Selection of a crystal by formation energy from crystals of space group F222

Target: a formation energy of -0.6119 eV/atom, within 0.0200 eV/atom, among 10 crystals of space group F222. Each candidate is calculated in turn with PET-OMAD-S in UPET. From earlier calculations, the candidates have the following volumes per atom.

```
candidate   volume per atom (Å³)
TiMoSi4                     13.5
TiTaSi2Ge2                  14.9
ZrTiSi4                     15.1
ScTaGe4                     16.5
CdHgP4                      21.8
ScNbGa4                     16.9
ScNbSn4                     21.3
ScTaPb4                     23.8
ScTaAl2As2                  16.6
TiNbSi2Ge2                  14.9
```

Earlier results for crystals of space group F222 show that those with a larger volume per atom mostly have a higher formation energy, which guides the choice.

The search begins with ScTaPb4, at 0.1410 eV/atom. This is too high, so a crystal with a smaller volume per atom is next: TiTaSi2Ge2, at 14.9 Å³. It gives -0.5100 eV/atom. A straight line through the last two results puts the target at a volume per atom of about 13.5 Å³. Of those left, TiMoSi4 comes nearest (13.5 Å³) and gives -0.6148 eV/atom. This crystal satisfies the target within tolerance and is the one sought.